## Locating the pressure at which VAl3 (I4/mmm) attains a given volume per atom

A series of r2SCAN calculations in VASP 6.6.1 was undertaken to establish the pressure at which the volume per atom of VAl3 (I4/mmm) lies within 0.1 Å³ of 13.4 Å³. Calculations can be carried out only at the following settings: 0, 3, 6 and 12 GPa.

The initial run was made at 6 GPa and produced 13.8 Å³. Because pressure lowers the volume per atom, a value that is too high indicates which side of the range to pursue. The run at 12 GPa was chosen on that basis and yields 13.3 Å³. The result is within the tolerance, so no further runs are required.